Here I looked for the strain along [010] under uniaxial stress that gives TaNbSe3 (P2_1/m) a transverse strain of 0.7 %, allowing a deviation of 0.1 %. All runs used PBE in GPAW. Keep in mind that we can only run the calculations at -3, -1.5, +1.5 and +3 %, so the answer has to be one of those settings.

I started at −1.5 %, which gives 0.4 %.

The current result is too low, and a crystal that is stretched in one direction usually shrinks across it. Putting those two together, the next setting to try was −3 %. It gave 0.7 %.

That meets the target: at −3 % the value is 0.7 %, close enough to 0.7 %. It took two runs in all.